We have 16 single layers and want one with an electron affinity of 4.101 eV, allowing 0.100 eV. Calculations with PBE+D3(BJ) in the unnamed code are made for one candidate at a time. Earlier calculations give the following values of band gap for the candidates.

```
candidate	band gap (eV)
NaNbCl6	2.31
SiGeP2	1.59
As2Se3	0.78
PtSnSe4	0.82
GaTeCl	2.31
AuBr	1.95
SiS2	3.27
Zr3Hf2S10	1.11
AlCl3	5.53
NiO2	1.31
CaHBr	4.24
ZrHf2S6	1.14
Hf3Se5S	0.57
PbI2	2.59
CaAsTe3	0.81
LuYCl6	5.08
```

For single layers, earlier results suggest that band gap and electron affinity mostly move in opposite directions. A candidate with a larger band gap is therefore likely to have a smaller electron affinity, and we choose accordingly. The first candidate is PbI2, and its electron affinity comes out as 3.740 eV. Since we are below the target, we choose a crystal with a smaller band gap. AuBr, at 1.95 eV, gives 3.388 eV. Contrary to the rule of thumb, AuBr took us further from the target. The band gap is evidently not the only factor, so we carry on. Since we are below the target, we choose a crystal with a smaller band gap. PtSnSe4, at 0.82 eV, gives 4.608 eV. A straight line through the last two results puts the target at a band gap of about 1.29 eV. Among the crystals left, NiO2 comes nearest, with 1.31 eV, and it gives 6.801 eV. The value for NiO2 lies further from the target, which the rule of thumb did not predict. So the band gap is not all that matters, and we go on. Since we are above the target, we choose a crystal with a larger band gap. SiGeP2, at 1.59 eV, gives 4.103 eV. That is close enough to the target of 4.101 eV, so this crystal is our answer.